## Biaxial strain in the (10-10) plane needed for a given band gap in CdS (wurtzite)

This entry records a search for the biaxial strain in the (10-10) plane at which CdS (wurtzite) attains a band gap of 1.49 eV to within 0.01 eV, using r2SCAN in Quantum ESPRESSO. Structural relaxation was done separately, with PBEsol, prior to the calculations reported here. Calculations for this entry are available only at -1, 0, +1 and +2 %.

A first calculation at -1 % returns 1.53 eV. Too high at the extreme setting, so the next run moves inward. At 0 % the result is 1.52 eV. The direction is right but the distance too short. At +2 %, further along, the value comes out at 1.37 eV. With the target bracketed by the runs at 0 % and +2 %, a setting in between, +1 %, is chosen, and it yields 1.45 eV. Although 0 % and +1 % are adjacent settings whose results enclose the target of 1.49 eV, neither falls within the tolerance, so the search finds no match. Of the two, 0 % comes closest at 1.52 eV. A linear interpolation between them suggests the target would be reached near +0.4 %.